SrAlGeH (P3m1): finding the biaxial strain in the (10-10) plane that gives the wanted minimum optical phonon frequency

At what biaxial strain in the (10-10) plane does the minimum optical phonon frequency of SrAlGeH (P3m1) reach 113 cm⁻¹, within 1 cm⁻¹? We answer this with r2SCAN calculations in GPAW. The calculations can be done at -1, 0, +1 and +2 %. No other settings are available.

The first run, at 0 %, gives 121 cm⁻¹. We are above the target, but one run gives no direction. The second run, at +1 %, gives 117 cm⁻¹. The linear estimate from the last two runs is about +2.0 %. The nearest setting is +2 %. There we get 113 cm⁻¹. That is within the tolerance, so the search stops here.